The target was a maximum zone-centre phonon frequency without LO shift of 347.60 cm⁻¹, with a tolerance of 9.00 cm⁻¹, and the candidates were 11 crystals that contain antimony. Each run used MACE-MPA-0 in MACE and covered a single candidate.

The known mean atomic mass of each candidate is given below.

| candidate | mean atomic mass (u) |
|---|---|
| NiAuSnSb (P3m1) | 124.0 |
| Al2GaIn3Sb6 (P-4m2) | 99.9 |
| Al2In4Sb3As3 (C2) | 91.9 |
| CaTiCd4Sb4 (P2/m) | 102.5 |
| Ni2AuSb (Heusler) | 109.0 |
| In4SbAs2P (Pmm2) | 95.2 |
| ScCdSbS (R3m) | 77.8 |
| AlGaBSb3 (C222_1) | 78.8 |
| Ga3InSb4 (R3m) | 101.4 |
| Al3Sb2As4P (Imm2) | 65.5 |
| Sb2CS (P6_3/mmc) | 71.9 |

Earlier data on crystals that contain antimony showed a higher mean atomic mass mostly paired with a lower maximum zone-centre phonon frequency without LO shift. The next candidate was chosen with this in mind.

1. The search started with CaTiCd4Sb4. Its maximum zone-centre phonon frequency without LO shift was 151.49 cm⁻¹.
2. The last value fell short of the target, so Al3Sb2As4P, with its lower mean atomic mass of 65.5 u, was calculated next, giving 373.50 cm⁻¹.
3. The linear estimate from the last two runs was a mean atomic mass of about 69.8 u. Among the crystals left, Sb2CS, at 71.9 u, was nearest, and its calculation gave 185.41 cm⁻¹.

After three runs, the search was stopped. The results gathered and the guiding rule placed the mean atomic mass of the wanted crystal between 65.5 u and 71.9 u, but no remaining candidate had a value there. Of the crystals computed, Al3Sb2As4P came closest, with 373.50 cm⁻¹.